### Tuning the lattice parameter a of AlCo2Si2 (P-3m1) by share of Si replaced by Ge

Objective: find the share of Si replaced by Ge at which the lattice parameter a of AlCo2Si2 (P-3m1) reaches 6.773 Å within 0.010 Å. Each run is an r2SCAN calculation in VASP. Runs are available only at the following settings: 0, 25, 50, 75 and 100 %.

The initial calculation at 100 % yields 6.961 Å. The initial run, at the outermost available setting, gave a value that is too high. One side of the range is left. 50 % is tried next and yields 6.837 Å. A straight line through the two most recent results crosses the target at approximately 24 %. Calculated at 25 %: 6.794 Å. Moving further in the same direction, to 0 %, gives 6.740 Å. No available setting meets the tolerance. The target of 6.773 Å falls between the results for 0 % and 25 %, which are adjacent settings. Closest result: 6.794 Å, with 25 %. A straight line between the two results gives the target at approximately 15 %.

Each run described above appears below, ordered by time of execution.

| share replaced (%) | a (Å) |
|---|---|
| 100 | 6.961 |
| 50 | 6.837 |
| 25 | 6.794 |
| 0 | 6.740 |